### Memo: bulk modulus requirement and candidate selection among crystals that contain arsenic

Using MACE with MACE-MPA-0, 12 crystals that contain arsenic are screened one at a time for a bulk modulus of 54 GPa, within 3 GPa. Earlier calculations give the mean nearest-neighbour distance for every candidate, as listed below.

```
candidate       structure  mean nearest-neighbour distance (Å)
In3SbAs2             P3m1                               2.7098
Ga2In2AsP3           Cmm2                               2.4692
Al2Ga2In4SbAs7       Amm2                               2.5561
CdGeAs2             I-42d                               2.5324
BaCuRuAs2           I-4m2                               2.6487
CaCdAsI              Pmm2                               2.7701
Ga4SbAsP2              Cm                               2.4293
LaScAs2O8           I-4m2                               1.8292
Ca4SnAs              I4mm                               3.1283
GaB3SbAs3            Ima2                               2.1737
Al4SbAs2P             I-4                               2.4481
RuAsP              Pmn2_1                               2.3599
```

Earlier results for crystals that contain arsenic show that those with a larger mean nearest-neighbour distance mostly have a lower bulk modulus. This guides the choice of candidates.

1. LaScAs2O8 was calculated first and gives 111 GPa.
2. Too high. Moving to a larger mean nearest-neighbour distance, the next candidate is RuAsP (2.3599 Å), which gives 181 GPa.
3. Contrary to the trend, RuAsP moves the result away from the target. The search proceeds with mean nearest-neighbour distance as a rough guide only. With the result too high, the search moves to Ca4SnAs, whose mean nearest-neighbour distance is 3.1283 Å, a larger value. It yields 36 GPa.
4. That is too low, so a crystal with a smaller mean nearest-neighbour distance is next: CaCdAsI, with a mean nearest-neighbour distance of 2.7701 Å. It gives 24 GPa.
5. Against expectation, CaCdAsI lands further from the target. Mean nearest-neighbour distance alone does not decide the outcome, and the search goes on. Next, CdGeAs2, picked for its smaller mean nearest-neighbour distance of 2.5324 Å because the last value was too low. It returns 54 GPa.

This is the crystal the search was looking for, so it ends here.